# The volume per atom of crystals that contain gallium and a search for a chosen value

The question here was which of the 11 crystals that contain gallium reaches a volume per atom of 9.6 Å³ to within 0.6 Å³. I used PET-MAD-S 1.6 in UPET and calculated the candidates one after the other.

Since the mean atomic mass was already available for all candidates, I collected it in this table.

```
candidate	mean atomic mass (u)
GaCdB4 (Pmmm)	37.56
ScGaIn2N4 (P3m1)	50.04
GaSn (NiAs type)	94.22
GaInBi2O6 (P-6m2)	69.85
Ga2InBi2P (P3m1)	117.20
AlGaS3 (Cm)	38.58
Ga2In2SbAsP2 (P1)	78.46
Al2Ga3InP6 (Cm)	46.98
AlGaBP3 (Imm2)	33.41
Al5GaN6 (Amm2)	24.06
Al5Ga3P4N4 (P1)	32.75
```

Among crystals that contain gallium, a higher mean atomic mass mostly goes with a larger volume per atom, according to earlier results. This helped me decide which candidate to try.

I began the search with GaSn and obtained 24.1 Å³.

Because the result was too high, I looked for a lower mean atomic mass and chose Al5GaN6 at 24.06 u. I got 10.0 Å³.

That meets the target of 9.6 Å³ within the tolerance, so this is the crystal I wanted, found after two runs.